## Search among films with (11-20) faces for a specified ionisation energy

We sought, among 13 films with (11-20) faces, a crystal with an ionisation energy of 5.992 eV, within 0.050 eV. The ionisation energy was calculated for one candidate at a time with PBE+D4 in CP2K. The structures employed here were taken from earlier relaxations performed with PBE.

The band gap of each candidate, as known from earlier calculations, is listed in the table below.

```
candidate           crystal structure                   film  band gap (eV)
LuAlO3(11-20)                     R3c                  7.9 Å            3.6
ZnHgTeSe(11-20)                   R3m                  4.4 Å            1.8
Ga2SbP(11-20)                     R3m                  6.2 Å            0.2
GaInAsP(11-20)                    R3m                 10.3 Å            0.9
Al5As3P2(11-20)                   R3m                  6.0 Å            0.3
Sb(11-20)                        R-3m                  6.6 Å            0.3
MgHg2SeS2(11-20)                 P3m1                  4.3 Å            2.1
Hg2SeS(11-20)                    P3m1                  6.5 Å            1.2
GaCuAsBr(11-20)                   R3m                  8.1 Å            1.3
AlGa3SbAs3(11-20)                P3m1                 10.3 Å            1.0
AlGa2As3(11-20)                  P3m1                 10.2 Å            0.9
BaCd2Sb2(11-20)                 P-3m1                  9.7 Å            0.7
Al8SbAs4P2N(11-20)                  –  8 Å, N at the surface            1.2
```

The choice of the next candidate draws on earlier results for films with (11-20) faces, in which a larger band gap was mostly accompanied by a higher ionisation energy.

The first candidate is GaCuAsBr(11-20), for which the ionisation energy comes out at 5.168 eV.

As the result falls short of the target, we turned to MgHg2SeS2(11-20), whose band gap is larger (2.1 eV). The calculated value is 6.009 eV.

This is the crystal sought, identified after two runs.